**Finding the thickness of a film with (010) faces that gives SiGeO4 (P2_1/c) the wanted mean nearest-neighbour distance**

We look for the thickness of a film with (010) faces that gives SiGeO4 (P2_1/c) a mean nearest-neighbour distance of 1.761 Å, within 0.001 Å, using r2SCAN+D3(BJ)-ATM calculations in the unnamed code. The settings that can be run are 4.4, 6.6, 8.7 and 10.9 Å, and nothing in between.

The first run, at 6.6 Å, gives 1.752 Å. With the result below the target and only one run done, the direction is unclear. A run at 10.9 Å gives 1.761 Å. That is close enough to 1.761 Å: 10.9 Å gives 1.761 Å, and two runs were needed.